The search concerns 13 crystals of space group Cmm2, of which one with a volume per atom of 10.903 Å³ (within 0.600 Å³) is wanted. Each volume per atom is calculated separately with PBE in the unnamed code.

Known values of the mean atomic mass are given for all candidates in the following table.

```
candidate   mean atomic mass (u)
Ga2Ge2O3                   47.53
Si                         28.09
Na2H5                       7.29
GaIn3Sb2N2                 85.71
Mg3Sn2N2                   48.34
SiC                        20.05
Hf6Al2O15                  59.34
C                          12.01
Bi2Te2O3                  103.02
In3Sb2As                  110.48
BAs                        42.87
PtSe2                     117.67
Be2SbP3                    38.78
```

Among crystals of space group Cmm2, a larger volume per atom is mostly seen where the mean atomic mass is higher, according to earlier results. This guides the selection.

A volume per atom of 20.456 Å³ is obtained for the first candidate, Si.

This is too high, so a crystal with a lower mean atomic mass is taken next: C, with 12.01 u. It gives 5.694 Å³.

A mean atomic mass of about 17.68 u is estimated for the target by a straight line through the last two points. SiC, with 20.05 u, comes nearest and yields 10.501 Å³.

The target value of 10.903 Å³ is reached with this crystal, after three runs in total.